### The pressure that gives KI (NiAs type) a chosen volume per atom

For KI (NiAs type), the volume per atom depends on pressure. The aim is a value of 37.995 Å³, within 0.400 Å³. The calculations are done with MACE-MPA-0 in MACE 0.3.16. The settings at which a calculation may be performed are restricted to 0, 1, 2 and 3 GPa.

A first calculation at 0 GPa gives 46.965 Å³. So far the result was too high. It is known that pressure lowers the volume per atom. That pointed to 2 GPa as the next setting. The run gave 40.028 Å³.

The last two runs give a straight line. That line hits the target at roughly 2.6 GPa. So the next run is at 3 GPa. It yields 38.270 Å³. The target is met within the tolerance. That ends the search after three runs.